Crystals that contain indium: screening for a given band gap

This page records a search among 11 crystals that contain indium for a band gap of 0.50 eV (tolerance 0.04 eV). Calculations were done one by one with PBE+D3(BJ) in SIESTA 5.4.2. The crystal structures were relaxed with PBEsol before these calculations.

This table gives the mean atomic mass of each candidate, known before the search.

```
candidate  structure  mean atomic mass (u)
AlGaInAs3     Pmn2_1                    73
AlIn2AsP2      I-4m2                    66
Ga3InO6          R32                    42
In3SbAsP          Cm                    95
In4Sb2AsP        R3m                   101
AlIn2Sb3       I-4m2                   104
GaInAs2           Cm                    84
GaInN2          P3m1                    53
GaInSb2         P3m1                   107
In2AsP         I-42d                    84
AlGaInAs3         P1                    73
```

The choice follows a trend seen earlier among crystals that contain indium, where a higher mean atomic mass mostly goes with a smaller band gap. The first candidate is AlIn2AsP2, and its band gap comes out as 1.06 eV. To bring the value down I chose GaInAs2, with a higher mean atomic mass (84 u). It gives 0.00 eV. Below the target, so I went to a lower mean atomic mass. AlGaInAs3 (Pmn2_1) (73 u) gives 0.50 eV. This is the crystal I was looking for, so the search ends here.